At which biaxial strain in the (001) plane does the density of Sr2CaF6 (Immm) reach 3.87 g/cm³, within 0.01 g/cm³? PET-MAD-S 1.6 calculations in UPET answer this. Only the settings 0, +1.2, +2.4 and +3.6 % can be computed.

Starting at 0 %, the value is 3.97 g/cm³. It is known that stretching a crystal usually lowers its density. The value so far is too high, so the search continues with +2.4 %, which yields 3.87 g/cm³. This matches the target within the tolerance. The search ends here, after two runs.